### C (diamond): pressure required for a target Young's modulus

The task is to find the pressure that brings the Young's modulus of C (diamond) to 1160 GPa, within 2 GPa, with PBEsol calculations in Quantum ESPRESSO. Runs could be performed at 0, 2, 4, 6 and 8 GPa and at no other settings.

The initial run at 0 GPa yields 1138 GPa.

The value from the first run, made at an extreme setting, lies below the target. With the search thus confined to one side, 4 GPa follows and gives 1161 GPa.

The result meets the target of 1160 GPa within the tolerance, so the search stops here.